**Among crystals of space group C2/c: finding a crystal with a given band gap**

The task was to find a crystal with a band gap of 1.591 eV, within 0.200 eV, among 9 crystals of space group C2/c. Calculations used HSE06@PBE in GPAW 26.7.0, one crystal after another. The crystal structures had been relaxed with PBE before these calculations.

The mean atomic mass was already known for every candidate. It is listed below.

\begin{tabular}{lr}
\hline
candidate & mean atomic mass (u) \\
\hline
Zn2As3I & 80.4 \\
CaAl4O7 & 21.7 \\
Cd2As3I & 96.1 \\
NaLiC2 & 13.5 \\
Li6Hf2O7 & 34.0 \\
Hg2As3I & 125.5 \\
NaGaSi2O6 & 24.5 \\
Li6Hf2Se7 & 63.4 \\
Nb2O5 & 38.0 \\
\hline
\end{tabular}

We relied on a trend seen in crystals of space group C2/c. Where the mean atomic mass was higher, the band gap was mostly smaller. The next candidate was picked on that basis. The search began with Nb2O5, which gave 4.475 eV. Too high. The next candidate needed a higher mean atomic mass. Cd2As3I had 96.1 u and gave 1.228 eV. From the last two results, a straight line pointed to a mean atomic mass near 89.6 u. We took Zn2As3I, whose mean atomic mass was 80.4 u. It gave 1.593 eV. The crystal matched the target. We stopped here.